# MnCo2 (CdI2 type): the pressure required for a prescribed lattice parameter a

To determine at which pressure the lattice parameter a of MnCo2 (CdI2 type) comes to 2.3988 Å (within 0.0010 Å), we performed a series of r2SCAN calculations with VASP. Runs can be carried out only at 0, 2.5, 5 and 7.5 GPa, with no intermediate settings.

At 0 GPa, the initial run returns 2.4176 Å. With the current value too high, the choice of the next setting follows from the fact that pressure usually shortens the lattice parameters. Accordingly, 5 GPa is calculated next and yields 2.4045 Å. According to a linear estimate from the last two runs, the target is reached at about 7.2 GPa. At 7.5 GPa, the closest available setting, we find 2.3983 Å. This value is within the tolerance, so the search ends after three runs.

A full record of these runs, arranged in the order in which they were performed, is given in the table that follows.

```
pressure (GPa)   a (Å)
0               2.4176
5               2.4045
7.5             2.3983
```